We search 9 crystals of space group Amm2 for one with an effective hole mass of 0.757 mₑ to within 0.040 mₑ, computing each candidate in turn with PBEsol in VASP.

The candidates and their band gap, as obtained in earlier calculations, are:

| candidate | band gap (eV) |
|---|---|
| Y3BiSeSO4 | 2.0 |
| Mg2CrWO8 | 2.6 |
| VPb2AsO6 | 1.1 |
| ZrSn2Pb3O9 | 2.5 |
| Sc2Al3GaN6 | 1.5 |
| Ca8BiAs3O2 | 1.1 |
| Zn4TeSeS2 | 0.8 |
| AlGa2BN4 | 2.5 |
| Zr2TiGe3O9 | 2.3 |

Guided by earlier results for crystals of space group Amm2, in which the effective hole mass is mostly larger where the band gap is larger, the search proceeds accordingly.

For Ca8BiAs3O2, the first candidate, the effective hole mass comes out as 0.279 mₑ. Too low: the next candidate needs a larger band gap. Sc2Al3GaN6, at 1.5 eV, yields 0.456 mₑ. Drawing a straight line through the last two results suggests a band gap near 2.2 eV. The nearest remaining candidate is Zr2TiGe3O9 (2.3 eV), giving 0.757 mₑ. With the target of 0.757 mₑ met, this crystal is the one sought, found after three runs.